**The search for a given lattice thermal conductivity at 300 K among crystals of space group I-4m2**

Which of 15 crystals of space group I-4m2 has a lattice thermal conductivity at 300 K of 10.47 W/(m K), within a tolerance of 2.00 W/(m K)? To answer this, the lattice thermal conductivity at 300 K of individual candidates is calculated in turn with PET-OMat-S in UPET 0.3.1.

Values of the transverse speed of sound, obtained in earlier calculations, are available for all candidates and are given below.

| candidate | transverse speed of sound (km/s) |
|---|---|
| Al3Sb2As | 2.812 |
| AlGa2SbP2 | 3.021 |
| B3PN2 | 7.920 |
| Al2In3P5 | 3.116 |
| In3AsP2 | 2.449 |
| AlIn2Sb2P | 2.260 |
| ZnCd2Te2Se | 1.698 |
| Al3As2P | 3.615 |
| AlIn2P3 | 3.017 |
| GaIn2P3 | 2.832 |
| Zn2HgTe3 | 1.722 |
| TiSiO4 | 4.865 |
| GaIn2Sb3 | 1.903 |
| In3SbP2 | 2.204 |
| In2BP3 | 2.922 |

The choice of candidates draws on earlier results for crystals of space group I-4m2, which indicate that a higher transverse speed of sound mostly goes together with a higher lattice thermal conductivity at 300 K.

1. Starting with AlIn2Sb2P, the calculated lattice thermal conductivity at 300 K is 14.35 W/(m K).
2. Since the result exceeds the target, the next candidate is chosen with a lower transverse speed of sound. This is In3SbP2, with a transverse speed of sound of 2.204 km/s, and its calculation yields 10.85 W/(m K).

This crystal is therefore the one that was sought, and the search ends after two runs.